### Which strain along [001] under uniaxial stress brings HfSeS (P2/m) to the wanted transverse strain

I searched for the strain along [001] under uniaxial stress at which the transverse strain of HfSeS (P2/m) is 0.167 %, give or take 0.020 %, using PBE+D3(BJ) in VASP. Only -1, -0.5, +0.5 and +1 % are available as settings for these runs.

At +1 %, the first result was −0.168 %. With the current value too low, and given that a crystal that is stretched in one direction usually shrinks across it, the sensible next step was +0.5 %. It produced −0.084 %.

A straight line through the last two runs reaches the target at about −0.99 %. The nearest setting available is −1 %, which gave 0.170 %. Since that falls inside the tolerance, no further runs were needed. In total it took three runs.